**The elastic constant C44 of crystals that contain bismuth and the search for a set value**

The task: find, among 11 crystals that contain bismuth, one with an elastic constant C44 of 43 GPa, to within 3 GPa. Each candidate is calculated separately with PBE in the unnamed code. Here is the mean nearest-neighbour distance for each candidate, taken from earlier calculations.

```
candidate,structure,mean nearest-neighbour distance (Å)
Li2NbBiO6,R-3,1.99
KSn2BiO6,Fm-3m,2.22
Bi5Sb3,R3m,3.04
AgBiO2,R-3m,2.16
LuPtBi,half-Heusler,2.89
LiSn2BiO6,P4/mmm,2.19
Al3BiO6,R3,1.94
Bi2SeO2,I4/mmm,2.54
Sr2MgBiO6,Fm-3m,2.22
LuScAlBiO6,R3,2.04
LaAgBiSb,P4/nmm,3.09
```

We use a trend from earlier results. In crystals that contain bismuth, the elastic constant C44 is mostly lower when the mean nearest-neighbour distance is larger. We start with Bi2SeO2. The result is 8 GPa. The result is below the target. Next: a crystal with a smaller mean nearest-neighbour distance, namely Li2NbBiO6 (1.99 Å). Result: 87 GPa. This is too high. So the next crystal should have a larger mean nearest-neighbour distance. We take Sr2MgBiO6, with mean nearest-neighbour distance 2.22 Å. It gives 43 GPa. This is the crystal we wanted. It took three runs.